Which of 9 iron-doped crystals has a maximum gap near the Fermi level of 1.30 eV, within 0.06 eV? To answer this, the maximum gap near the Fermi level of one candidate after another is calculated with r2SCAN in VASP. The distance to the site's neighbours of each candidate is already known from earlier calculations and is listed in the table below.

\begin{tabular}{lrrr}
\hline
candidate & crystal structure & defect & mean distance to neighbours (Å) \\
\hline
AlGaIn2As4 & P-42m & Fe-doped, cell of 32 atoms & 2.44 \\
MnF2 & P4\_2/mnm & Fe-doped, cell of 24 atoms & 2.08 \\
Zn2SeS & P3m1 & Fe-doped, cell of 32 atoms & 2.38 \\
SiO2 & P6\_322 & Fe-doped, cell of 36 atoms & 1.78 \\
Al3InN4 & P-43m & Fe-doped, cell of 32 atoms & 1.97 \\
CdS & zinc blende & Fe-doped, cell of 32 atoms & 2.35 \\
Mg3BN3 & P6\_3/mmc & Fe-doped, cell of 42 atoms & 2.10 \\
VSe & Cmcm & Fe-doped, cell of 32 atoms & 2.64 \\
AgGaS2 & I-42d & Fe-doped, cell of 32 atoms & 2.27 \\
\hline
\end{tabular}

Earlier results for iron-doped crystals show that those with a larger distance to the site's neighbours mostly have a smaller maximum gap near the Fermi level. This trend guides the choice of the next candidate.

The first candidate is Fe-doped AgGaS2, and its maximum gap near the Fermi level comes out as 0.76 eV.

To raise the value toward the target, we move to a smaller distance to the site's neighbours with Fe-doped MnF2, whose distance to the site's neighbours is 2.08 Å. Its result is 1.31 eV.

After two runs, the target is reached: Fe-doped MnF2 gives 1.31 eV, close enough to 1.30 eV.